Calculations with HSEsol in VASP, done one candidate at a time, were used to find which of 11 crystals of space group I4/mmm has a minimum direct gap of 3.093 eV, within 0.100 eV. The structures had been relaxed with PBEsol beforehand. The table lists the candidates and their mean atomic mass, which is known in advance.

```
candidate      mean atomic mass (u)
Pb5Te4S                         158
SnPb4Te5                        159
TiPb2O4                          75
Li3ICl2                          36
Pb5Te3S2                        148
Ba4Zr2SnPbO12                    62
SnPb4Se5                        134
Bi2SeO2                         106
Bi2SO2                           96
Ca2ZnN2                          35
Lu2InN3                          84
```

Previous results for crystals of space group I4/mmm say that a higher mean atomic mass mostly means a smaller minimum direct gap, at least within this group. The search relies on that. The calculated minimum direct gap of Lu2InN3, the first candidate, is 1.825 eV. Below target, so the next candidate has a lower mean atomic mass: Li3ICl2 at 36 u. It gives 5.860 eV. Linear estimate from the last two points: mean atomic mass about 69 u. Nearest candidate left: TiPb2O4 at 75 u. Result: 2.580 eV. Fitting a line through the last two results gives a mean atomic mass of roughly 69 u. Of the remaining crystals, Ba4Zr2SnPbO12 comes closest with 62 u, and gives 2.652 eV. Result after four runs: no hit. Based on the values so far and the search rule, the crystal being sought should have a mean atomic mass between 36 u and 62 u, but none of the untried candidates falls in that range. Closest was Ba4Zr2SnPbO12 at 2.652 eV.